To identify which of 10 crystals of three elements has a volume per atom of 16.7 Å³ within 0.7 Å³, we calculate the candidates one at a time with vdW-DF3-opt2 in Quantum ESPRESSO 7.5.

We list the known mean atomic mass of all candidates below.

| candidate | mean atomic mass (u) |
|---|---|
| HfTi3Ge2 (I4mm) | 77.89 |
| AlGeTe3 (P-31m) | 96.48 |
| AlBN2 (P3m1) | 16.45 |
| ZnCdO2 (P4/mmm) | 52.45 |
| SrRu2O6 (P-31m) | 42.86 |
| NaNbO3 (P4mm) | 32.78 |
| AgGaS2 (I-42d) | 60.43 |
| GeBi2Se4 (R3m) | 115.21 |
| TiNi6Si4 (P-6m2) | 46.58 |
| TiSiC2 (Pmc2_1) | 24.99 |

The choice follows a trend from earlier results for crystals of three elements: those with a higher mean atomic mass mostly show a larger volume per atom.

Starting with AlGeTe3, we find a volume per atom of 29.8 Å³.

The value exceeds the target, and we choose SrRu2O6, whose mean atomic mass is lower at 42.86 u. It gives 13.5 Å³.

A linear estimate from the last two points suggests a mean atomic mass near 53.39 u. The closest remaining candidate is ZnCdO2, at 52.45 u, giving 11.8 Å³.

With ZnCdO2, the result moves the wrong way, against the rule of thumb. This means mean atomic mass does not account for everything, and we go on with the search. Since the result is too low, the next candidate has a higher mean atomic mass. For HfTi3Ge2 (77.89 u), we obtain 16.7 Å³.

The result identifies this crystal as the one sought.